This search goes through 11 crystals of three elements, calculating the volume per atom of each in turn with r2SCAN in VASP, until one reaches 7.31 Å³ within 1.00 Å³.

For guidance, the known mean atomic mass of each candidate appears in the following table.

| candidate | mean atomic mass (u) |
|---|---|
| KZnF3 (cubic perovskite) | 32.3 |
| BeH2O2 (P2_12_12_1) | 8.6 |
| CaCd3F8 (Cmmm) | 44.1 |
| BaAu2H2 (P6/mmm) | 106.7 |
| NaCdI3 (cubic perovskite) | 103.2 |
| Rb2ClF (R-3m) | 56.3 |
| CsPbCl3 (R32) | 89.3 |
| AuPd2Sn2 (P3m1) | 129.4 |
| Li3HS (Pm-3m) | 10.8 |
| Ga4SbP3 (P3m1) | 61.7 |
| GaBAs2 (I-42d) | 57.6 |

Earlier results for crystals of three elements show that those with a higher mean atomic mass mostly have a larger volume per atom. This guides the choice. For GaBAs2, the first candidate, the volume per atom is 17.75 Å³. Since the result exceeds the target, Li3HS follows, with a lower mean atomic mass of 10.8 u, and yields 10.82 Å³. Above target, so the search moves to a lower mean atomic mass: BeH2O2 at 8.6 u gives 7.16 Å³. This crystal is the one sought, matching 7.31 Å³. The search ends after three runs.